## Search of crystals of space group P-3m1 for a set value of elastic constant C11

Which of 14 crystals of space group P-3m1 has an elastic constant C11 of 121 GPa, within 10 GPa? To answer this, the elastic constant C11 is calculated for one candidate at a time with SevenNet-l3i5 in SevenNet. Values of the volume per atom for all candidates, obtained in earlier calculations, are collected in the table below.

```
candidate   volume per atom (Å³)
Ni2Ge3                     14.67
CoCu                       11.46
Co2NiPdSn4                 18.15
SrCa2N2                    18.86
LiTi2O3                     9.49
HfTaC2                     12.54
CoAuAs2                    17.08
LuGa2BiO6                  12.98
Gd8SeS3O8                  17.61
Ta2Co9W                    11.87
Sc2AlN3                    10.45
MnNiBi2                    21.62
CuPd5Sn6                   20.45
Ce2TiO6                    12.22
```

Earlier results for crystals of space group P-3m1 show that those with a larger volume per atom mostly have a lower elastic constant C11. This trend, which holds for crystals of space group P-3m1, guides the choice of candidates.

The first calculation, for Gd8SeS3O8, yields 174 GPa. Too high, so the search moves to a larger volume per atom. SrCa2N2, at 18.86 Å³, yields 115 GPa. Being within the tolerance, this crystal satisfies the search, and no further candidates are examined.